## Solving for the strain along [001] under uniaxial stress at which W2MoO9 (Cmmm) reaches a target mean nearest-neighbour distance

At which strain along [001] under uniaxial stress does the mean nearest-neighbour distance of W2MoO9 (Cmmm) come to 1.9020 Å, within 0.0010 Å? We answer this with r2SCAN+rVV10 calculations in the unnamed code. The available settings are -1.5, 0, +1.5 and +3 %. No others can be used.

A run at 0 % comes first. It returns 1.8958 Å. The value so far is too low. We know that stretching a crystal usually moves its atoms apart. The next setting is therefore +3 %. It gives 1.9078 Å. From the last two runs, a straight line gives about +1.5 %. We take +1.5 %, the nearest setting. It returns 1.9020 Å. This is close enough. The search is complete after three runs.

The next table gives each run from this solution in sequence.

```
strain (%)  mean nearest-neighbour distance (Å)
0                                        1.8958
3                                        1.9078
1.5                                      1.9020
```